At which biaxial strain in its plane does the density of states near the Fermi level of HfTeSe (single layer) reach 0.190 states/eV per atom, within 0.006 states/eV per atom? Calculations with PBEsol in Quantum ESPRESSO answer this. Only the values -1, 0, +1 and +2 % can be sampled in the calculations.

At -1 %, the first run gives 0.264 states/eV per atom.

Run one used the outermost setting, and the value came out too high. The remaining settings are all on one side. The search moved to +1 %. This run gave 0.193 states/eV per atom. This meets the target of 0.190 states/eV per atom within the tolerance. The search ends.